We search 14 crystals that contain potassium for a mean nearest-neighbour distance of 3.068 Å, within 0.040 Å. Each candidate needs its own calculation. These use PBE+D3 in SIESTA.

Each candidate comes with a known mean atomic mass. Here are the values.

| candidate | mean atomic mass (u) |
|---|---|
| KLi3Br4 (Pm-3m) | 47.4 |
| K4ZnAsP (R3m) | 46.8 |
| KMgH3 (cubic perovskite) | 13.3 |
| K2S (antifluorite) | 36.8 |
| K2SnPbBr6 (P4/mmm) | 88.4 |
| K2SrH2Br2 (P4/mmm) | 46.8 |
| RbK5S6 (Amm2) | 39.4 |
| KBr (rock salt) | 59.5 |
| KLiBr2 (P4/mmm) | 51.5 |
| KMgBi (P4/nmm) | 90.8 |
| K4ZnP2 (R-3m) | 40.5 |
| KClO3 (R3m) | 24.5 |
| KBiO2 (R-3m) | 70.0 |
| K2SnTe3 (Cmce) | 96.6 |

For crystals that contain potassium, earlier results link two properties. A higher mean atomic mass mostly comes with a larger mean nearest-neighbour distance. We pick candidates with this in mind. The first candidate is KClO3. Its mean nearest-neighbour distance comes out as 1.807 Å. This is too low. So we pick a crystal with a higher mean atomic mass: K2SnTe3, with 96.6 u. It gives 3.067 Å. The target of 3.068 Å is met by K2SnTe3, with 3.067 Å. In total we made two runs.